Using PET-OMat-S in UPET, we calculate the bulk modulus of 9 crystals that contain carbon one by one until a value of 256 GPa, within 4 GPa, is found.

Values of the formation energy are already available for all candidates from earlier calculations and are summarized in the following table.

<table>
<tr><th>candidate</th><th>structure</th><th>formation energy (eV/atom)</th></tr>
<tr><td>Zr4CN3</td><td>Pm-3m</td><td>−1.625</td></tr>
<tr><td>Zr2Ti5C3N4</td><td>R3m</td><td>−1.371</td></tr>
<tr><td>HfV3C4</td><td>C2/m</td><td>−0.534</td></tr>
<tr><td>TaSi2SnC2</td><td>P3m1</td><td>0.181</td></tr>
<tr><td>Ta3Nb3C2N4</td><td>Pmm2</td><td>−0.909</td></tr>
<tr><td>ErZrC4</td><td>Pmmm</td><td>0.241</td></tr>
<tr><td>Mn3In2Re3C2</td><td>P-4m2</td><td>0.176</td></tr>
<tr><td>ZrMoSiC</td><td>R3m</td><td>−0.385</td></tr>
<tr><td>Si5C</td><td>I-4m2</td><td>0.214</td></tr>
</table>

Among crystals that contain carbon, a higher formation energy has mostly gone together with a lower bulk modulus in earlier results, and the choice of candidates is guided by this. The search begins with Ta3Nb3C2N4. Its bulk modulus is 310 GPa. Since the result is too high, the next candidate should have a higher formation energy. We choose ZrMoSiC, with −0.385 eV/atom, and obtain 164 GPa. From the last two results, a linear estimate suggests a formation energy of about −0.715 eV/atom. We therefore calculate HfV3C4, whose formation energy of −0.534 eV/atom is the closest left, and obtain 257 GPa. The search thus ends with this crystal, which meets the target within the tolerance.